This search looks for the pressure that gives SrO (rock salt) a minimum direct gap of 3.22 eV, within 0.01 eV. All runs use PBEsol in CP2K. Only a fixed set of settings is available for runs, namely 0, 4, 8, 12 and 16 GPa.

We start at 8 GPa and get 3.09 eV.

The value is too low, but one run does not show the direction. We try 0 GPa next and get 3.22 eV. This is close enough to the target of 3.22 eV, which ends the search after two runs.